At which biaxial strain in the (100) plane does the volume per atom of NbAs (I4_1md) come to 17.7 Å³, within 0.1 Å³? Calculations with PBEsol, run in GPAW, are used to settle this. The available settings are -3, -1.5, 0, +1.5 and +3 %, and runs at any other setting are not possible.

The search begins at 0 %, where the calculation gives 17.1 Å³. The latest result is too low. The next setting is taken from the side indicated by the fact that stretching a crystal usually gives it more volume, so the search proceeds to +1.5 %, where the value is 17.4 Å³. The linear estimate from the last two runs is about +3.0 %. Taking the nearest available setting, +3 %, the calculation gives 17.7 Å³. The value is close enough to the target, and the workflow ends the search at this point.

The following table gathers the runs from the preceding steps, kept in the order in which they were made.

```
strain (%)  volume per atom (Å³)
0                           17.1
1.5                         17.4
3                           17.7
```